We ask at which share of N replaced by C the density of TaNbN2 (Pmm2) reaches 10.947 g/cm³, within 0.040 g/cm³, and answer with PET-OMAD-S calculations in UPET. Runs are available at 0, 25, 50, 75 and 100 % and at no other setting.

At 25 %, the first calculation yields 11.573 g/cm³. Too high so far. Lacking a direction from a single run, we calculate at 0 % and obtain 11.762 g/cm³. The wrong direction, then. A run on the other side, at 75 %, returns 11.141 g/cm³. A straight line through the two latest points meets the target near 98 %. At 100 %, the closest available setting, we obtain 10.923 g/cm³. The value is close enough to the target, so the search concludes after four runs.